The question is at which strain along [010] under uniaxial stress the density of CsLaZr2O6 (Amm2) reaches 6.044 g/cm³, to within 0.006 g/cm³. Calculations with SevenNet 0.13.0 at the SevenNet-l3i5 level are used to answer it. Calculations are, however, available only at -3, -2, -1 and 0 %, so the answer must be drawn from these settings alone.

Starting at -3 %, one obtains 6.090 g/cm³. -2 % is the setting taken next. The reasoning is straightforward: the value is at present too high, and stretching a crystal usually lowers its density. At -2 % the calculation gives 6.062 g/cm³. On a linear estimate, the target should be met at approximately -1.4 %. The closest setting on offer is -1 %, and there the result is 6.033 g/cm³. Thus no available setting reproduces the target of 6.044 g/cm³ to within the tolerance. It lies between the values obtained for the adjacent settings -2 % and -1 %. The closer is -1 %, with 6.033 g/cm³, and interpolating in a straight line between the two gives about -1.4 %.

A complete record of the runs, in the order made, is given in the table below.

```
strain (%),density (g/cm³)
-3,6.090
-2,6.062
-1,6.033
```